One of 11 crystals that contain arsenic is to be found whose effective electron mass is 0.32 mₑ, to within 0.02 mₑ. PBEsol calculations in VASP treat one candidate at a time. Earlier calculations give the band gap of each candidate:

```
candidate             band gap (eV)
CaLi2MgAsPO8 (P3)              4.33
Al3In2As3P2 (Imm2)             1.20
In6AsP5 (C222)                 0.41
ScAlIn2As4 (P3m1)              0.52
Sr3LiAsO6 (R-3c)               2.97
MgGeAsP (I2_12_12_1)           1.16
Al3Ga2Sb2As3 (Cm)              0.82
Al4BAs5 (Imm2)                 0.75
Zn2SiSnAs4 (I-4)               0.48
Rb3Ag3As2 (R-3m)               1.29
Tl3AsO3 (R3m)                  1.18
```

For crystals that contain arsenic, a larger band gap has mostly gone with a larger effective electron mass in earlier results, and the choice follows this.

Starting with In6AsP5, the calculation gives 0.03 mₑ. To raise the result, the next crystal has a larger band gap: Rb3Ag3As2, 1.29 eV, giving 0.30 mₑ. This crystal meets the target 0.32 mₑ, and the search ends.